We look for the share of Ti replaced by Mo at which Ti3Co2Si3 (Cmcm) has a density of 6.9 g/cm³ (to within 0.1 g/cm³), using SevenNet-l3i5 in SevenNet 0.13.0. Runs can be performed at 0, 33.3, 66.7, 83.3 and 100 %, but not at any intermediate setting.

We start at 100 %, which gives 7.7 g/cm³. The first run used an end setting of the range and gave a value that is too high, so only settings on one side remain. We therefore continue with 66.7 %, which gives 6.9 g/cm³. This lies within the tolerance, which completes the search.